A crystal with a band gap of 0.329 eV (tolerance 0.060 eV) is sought among 9 crystals that contain selenium. Each candidate is calculated in turn, using PBEsol in VASP 6.6.1.

The formation energy of each candidate, taken from earlier calculations, is listed below.

```json
[
  {"candidate": "Mg4Te3Se (R3m)", "formation energy (eV/atom)": -0.903},
  {"candidate": "SnPb4Se2S3 (I4mm)", "formation energy (eV/atom)": -0.524},
  {"candidate": "TiSn3TeSe3S4 (Cm)", "formation energy (eV/atom)": -0.523},
  {"candidate": "MgZn5Se6 (R3)", "formation energy (eV/atom)": -0.747},
  {"candidate": "MgCdTeSe (Pmm2)", "formation energy (eV/atom)": -0.727},
  {"candidate": "Cd5SnSeS5 (Cm)", "formation energy (eV/atom)": -0.532},
  {"candidate": "CaMgInAgSe4 (I-4)", "formation energy (eV/atom)": -0.904},
  {"candidate": "Cd6Te5Se (Cmmm)", "formation energy (eV/atom)": -0.278},
  {"candidate": "ZnPbSe2 (P-4m2)", "formation energy (eV/atom)": -0.387}
]
```

Among crystals that contain selenium, earlier results indicate that a higher formation energy mostly goes with a smaller band gap. The choice of candidates was guided by this. The search begins with Cd6Te5Se, which gives 0.000 eV. Too low. Next is ZnPbSe2, whose formation energy is lower (−0.387 eV/atom). Result: 0.356 eV. This matches the target within the tolerance, and the search ends with this crystal.